The target was a volume per atom of 9.185 Å³, with a tolerance of 0.300 Å³, and the candidates were 11 crystals that contain carbon. Each run used PET-OMat-S+D3(BJ) in UPET 0.3.1 and covered a single candidate.

The known mean atomic mass of each candidate is given below.

```
candidate	structure	mean atomic mass (u)
K4PbTeC	R3m	71.89
LiCO2	P2_1/c	12.74
Si4SnC5	R3m	29.11
B4C3	R-3m	11.32
ZrSiC2	P3m1	35.83
Ge2CO6	C222	28.14
H4C8N	P-1	8.78
Ga4SeC2S	I-4	51.74
PtH12C12N2Cl4	P-1	16.81
CO2	Pnma	14.67
Si3GeC4	P3m1	25.62
```

Earlier data on crystals that contain carbon showed a higher mean atomic mass mostly paired with a larger volume per atom. The next candidate was chosen with this in mind. The first candidate was B4C3, whose volume per atom came out as 6.242 Å³. Since the value was below the target, the search moved to a higher mean atomic mass with PtH12C12N2Cl4, at 16.81 u, which gave 11.410 Å³. The linear estimate from the last two runs was a mean atomic mass of about 14.45 u. Among the crystals left, CO2, at 14.67 u, was nearest, and its calculation gave 15.372 Å³. The rule of thumb failed for CO2, whose result moved away from the target. Since mean atomic mass evidently did not settle the matter alone, we carried on. Since the last result was too high, a candidate with a lower mean atomic mass was taken. For LiCO2 (12.74 u), 9.331 Å³ was obtained. The value was close enough to 9.185 Å³, and the search stopped with this crystal.